The question is which of 11 crystals that contain cadmium has a volume per atom of 14.206 Å³, within 0.500 Å³. The volume per atom is calculated with LDA in Quantum ESPRESSO 7.5, one candidate after the other. Candidates and their known mean atomic mass:

```json
[
  {"candidate": "BaCd3F8 (Pm-3m)", "mean atomic mass (u)": 52.21},
  {"candidate": "CdPbTeSe (P3m1)", "mean atomic mass (u)": 131.55},
  {"candidate": "CdS2 (Pa-3)", "mean atomic mass (u)": 58.84},
  {"candidate": "Cd4SnSeS4 (I-4m2)", "mean atomic mass (u)": 77.56},
  {"candidate": "BaCdF4 (P4/mmm)", "mean atomic mass (u)": 54.29},
  {"candidate": "Li2CdPb (Heusler)", "mean atomic mass (u)": 83.37},
  {"candidate": "HgCdSe2 (P-4m2)", "mean atomic mass (u)": 117.74},
  {"candidate": "Cd4PbSeS4 (I-4m2)", "mean atomic mass (u)": 86.41},
  {"candidate": "MgCdSe2 (P-4m2)", "mean atomic mass (u)": 73.66},
  {"candidate": "Zn3CdTe2Se2 (P3m1)", "mean atomic mass (u)": 90.21},
  {"candidate": "CdAs2 (I4_122)", "mean atomic mass (u)": 87.42}
]
```

Earlier results for crystals that contain cadmium show that those with a higher mean atomic mass mostly have a larger volume per atom. This guides the choice. Candidate 1 is Cd4SnSeS4, with a result of 25.889 Å³. The result is above the target. Next is BaCd3F8, whose mean atomic mass is lower, at 52.21 u. It gives 13.906 Å³. The search is complete. This is the crystal it was looking for.